Calculations with LDA in GPAW 26.7.0 are used to find at which pressure the lattice parameter a of CaMg2Sb2 (P-3m1) comes to 4.4121 Å, within 0.0090 Å. Runs could be performed at 0, 2, 4, 6 and 8 GPa and at no other settings.

The first run, at 0 GPa, gives 4.5825 Å. Here the value was too high, and pressure usually shortens the lattice parameters. The next setting chosen on that basis was 4 GPa, giving 4.4842 Å. The last two runs, joined by a straight line, point to about 6.9 GPa. The closest available setting, 6 GPa, gives 4.4450 Å. Drawing a straight line through the last two results puts the target near 7.7 GPa, so the next run is at 8 GPa, the closest setting available. It gives 4.4096 Å. That result is within the tolerance, and no further runs were needed.